Films that contain magnesium: looking for a chosen surface energy

Which of 11 films that contain magnesium has a surface energy of 0.181 J/m², within 0.040 J/m²? We calculate the surface energy one candidate at a time with SevenNet-0 in SevenNet.

We already have the mean nearest-neighbour distance for all candidates from earlier calculations. Here they are:

```
candidate          crystal structure    film  mean nearest-neighbour distance (Å)
MgZnCd3Te5(11-20)                R3m   9.0 Å                                 2.75
MgScGaO4(11-20)                  R3m   5.0 Å                                 1.95
MgZnF4(100)                     Cmmm  13.4 Å                                 2.00
Mg2ZnCdO4(11-20)                R-3m   6.1 Å                                 2.05
MgHgSe2(11-20)                   R3m   4.3 Å                                 2.55
Mg4ZnO5(010)                    Immm   8.4 Å                                 2.11
MgZn4S5(11-20)                   R3m   7.8 Å                                 2.31
MgS(10-10)                    P6_3mc   6.9 Å                                 2.39
Mg3Pd(111)                Cu3Au type   7.2 Å                                 2.86
MgCd2S3(11-20)                  P3m1   6.1 Å                                 2.46
MgZn2O3(010)                    Imm2  14.5 Å                                 1.97
```

Earlier results for films that contain magnesium show that those with a larger mean nearest-neighbour distance mostly have a lower surface energy, which helps choose where to look next.

We start with MgZn4S5(11-20), which gives a surface energy of 0.476 J/m². The result is too high, so the next mean nearest-neighbour distance should be larger. MgHgSe2(11-20) has 2.55 Å. It gives 0.220 J/m². This is the crystal we were looking for, so the search stops here.